Determination of the pressure at which MnGeO3 (R3c) reaches a target lattice parameter c

The question is at which pressure the lattice parameter c of MnGeO3 (R3c) equals 12.798 Å, to within 0.020 Å. It is answered by r2SCAN calculations carried out in VASP 6.6.1. Runs are available only at the following settings: 0, 2.5, 5, 7.5 and 10 GPa.

The first run is made at 0 GPa and gives 12.981 Å. As pressure usually shortens the lattice parameters, a value that is too high indicates on which side to continue. The next run uses 5 GPa and yields 12.843 Å.

The last two results, joined by a straight line, put the target near 6.6 GPa. The run is made at 7.5 GPa, the closest available setting, and gives 12.760 Å. 5 GPa and 7.5 GPa are neighbouring settings, and the target of 12.798 Å lies between their results. Neither result is within the tolerance. The closer one is obtained with 7.5 GPa: 12.760 Å. Linear interpolation between the two results reaches the target at about 6.4 GPa.